Which biaxial strain in the (001) plane gives MgSnO2 (P2_1/m) the minimum direct gap we want?

Using PBEsol in VASP 6.6.1, I look for the biaxial strain in the (001) plane at which the minimum direct gap of MgSnO2 (P2_1/m) equals 2.213 eV, within 0.006 eV. Keep in mind that the calculations cover just -1.5, -1, -0.5 and 0 %. Values in between were not computed.

Starting at 0 %, I obtain 2.338 eV. Too high on the first run, at a setting that cannot be pushed further: so the remaining candidates all lie on one side. The next run uses −1 % and gives 2.252 eV. I fit a straight line to the last two runs and read off about −1.45 %. The run at −1.5 %, the nearest available setting, gives 2.209 eV. This is within the tolerance of the target, so I stop here after three runs.